Choosing the strain along [110] under uniaxial stress at which LaAlO3 (cubic perovskite) attains a required density

At which strain along [110] under uniaxial stress does the density of LaAlO3 (cubic perovskite) reach 6.437 g/cm³, to within 0.010 g/cm³? Calculations with PBE in Quantum ESPRESSO are used to find out. The choice of settings is limited to -3, -1.5, 0, +1.5 and +3 %, and no further values can be calculated.

The first run, at 0 %, gives 6.387 g/cm³. The current value is too low. It is known that stretching a crystal usually lowers its density, so the appropriate next step is -1.5 %, for which the value is 6.441 g/cm³. This is within the tolerance of the target, and the search is complete. If we interpolate between the runs, the value of exactly 6.437 g/cm³ corresponds to about -1.39 %.